Among 11 crystals of space group C222, a crystal with a mean nearest-neighbour distance of 2.61 Å, within 0.01 Å, is sought. The candidates are calculated individually with PBE in GPAW 26.7.0. Each candidate is listed below together with its known mean atomic mass.

```json
[
  {"candidate": "Ti2VMoSi8", "mean atomic mass (u)": 38.94},
  {"candidate": "Ta2NbSi6", "mean atomic mass (u)": 69.26},
  {"candidate": "Ti2TaVSi8", "mean atomic mass (u)": 46.03},
  {"candidate": "AuSn8Sb", "mean atomic mass (u)": 126.84},
  {"candidate": "Ti3Si4Ge2", "mean atomic mass (u)": 44.58},
  {"candidate": "ZrHf2TaSi8", "mean atomic mass (u)": 71.15},
  {"candidate": "SnC2O6", "mean atomic mass (u)": 26.53},
  {"candidate": "Ta2MoSi6", "mean atomic mass (u)": 69.60},
  {"candidate": "NbSi4Ge6Sn", "mean atomic mass (u)": 63.31},
  {"candidate": "Hf3TiSi8", "mean atomic mass (u)": 67.33},
  {"candidate": "Cd3Te2Se", "mean atomic mass (u)": 111.90}
]
```

Previous calculations on crystals of space group C222 show that a larger mean nearest-neighbour distance is mostly found together with a higher mean atomic mass. The next candidate is chosen with this in mind.

1. The search starts with Ta2NbSi6, and the result is 2.59 Å.
2. The last value being too low, ZrHf2TaSi8 follows, with a higher mean atomic mass of 71.15 u. It returns 2.61 Å.

This crystal therefore meets the requirement, and the search concludes after two runs.